We determine, through calculations with PET-OMAD-S in UPET, the share of Pd replaced by Ir at which the Debye temperature of Pd (fcc) equals 374.1 K within 9.0 K. Because the runs could be performed only at 0, 25, 50, 75 and 100 %, the search for the wanted value is restricted to these settings.

The search opens with a run at 100 %, which gives 462.1 K. With the first run at a limit of the range and its value too high, the search could move in one direction only. It turned next to 75 %, and the result was 392.9 K. The last step went the right way but not far enough, so the next run is at 25 %, further on. It gives 346.2 K. Following a linear estimate of about 55 % from the last two runs, we take the closest available setting, 50 %, which gives 370.6 K. This meets the target of 374.1 K within the tolerance, and the search stops.